One by one, 8 crystals that contain lanthanum can be calculated with PBE+D3(BJ) in Quantum ESPRESSO 7.5. The question is which of them has a minimum direct gap of 4.99 eV, within 0.10 eV. The structures themselves come from an earlier relaxation with PBE.

The mean atomic masses of all candidates are known from the start:

| candidate | mean atomic mass (u) |
|---|---|
| LaLuO3 (P3m1) | 72.4 |
| LaClO (P4/nmm) | 63.5 |
| LaLuAl2O6 (R32) | 46.4 |
| La2O3 (P-3m1) | 65.2 |
| LaIO (P4/nmm) | 93.9 |
| LaAl2BiO6 (R32) | 49.8 |
| CsLaNF (R3m) | 76.2 |
| La2CdS4 (spinel) | 74.1 |

The search is guided by earlier results for crystals that contain lanthanum, in which a higher mean atomic mass usually came with a smaller minimum direct gap. We begin with La2CdS4. Its minimum direct gap comes out as 1.15 eV. Since the result is too low, the search turns to LaAl2BiO6, whose mean atomic mass is lower at 49.8 u. Its result is 2.76 eV. That is too low, so the next candidate should have a lower mean atomic mass: LaLuAl2O6, at 46.4 u. It gives 4.98 eV. The value lies within the tolerance, which makes this crystal the answer to the search.